For Rb4VS4 (P-43m), we look for the biaxial strain in the (110) plane at which the density comes to 2.83 g/cm³, within 0.01 g/cm³. Each run is a calculation with PBE in VASP. Calculations are available only at the following settings: -2, -1, 0, +1 and +2 %.

Our starting point is 0 %, which gives 2.87 g/cm³. The value so far is too high. Since stretching a crystal usually lowers its density, the next setting should lie on the side this indicates, so we try +2 %. It gives 2.80 g/cm³. From a straight line through the two most recent results, the target lies at about +1.1 %. So the next run is at +1 %, the nearest available setting. It gives 2.83 g/cm³. That is close enough to 2.83 g/cm³, and the search stops after three runs.

The runs described above are set out in the next table, in the same order in which they were carried out.

```json
[
  {"strain (%)": 0, "density (g/cm³)": 2.87},
  {"strain (%)": 2, "density (g/cm³)": 2.80},
  {"strain (%)": 1, "density (g/cm³)": 2.83}
]
```